## Finding the strain along [111] under uniaxial stress that gives GeC (zinc blende) a chosen birefringence

PBE calculations in Quantum ESPRESSO 7.5 are used to find the strain along [111] under uniaxial stress at which the birefringence of GeC (zinc blende) equals 0.084 to within 0.006. Runs are available at 0, +1.2, +2.4 and +3.6 % and at no other settings.

Starting at 0 %, we get a result of 0.000.
With the starting setting at the edge of what is available and its result below the target, the search can only proceed in one direction. It moves to +2.4 %, where the calculation returns 0.083.
The result is close enough to the target of 0.084, and no further runs are needed.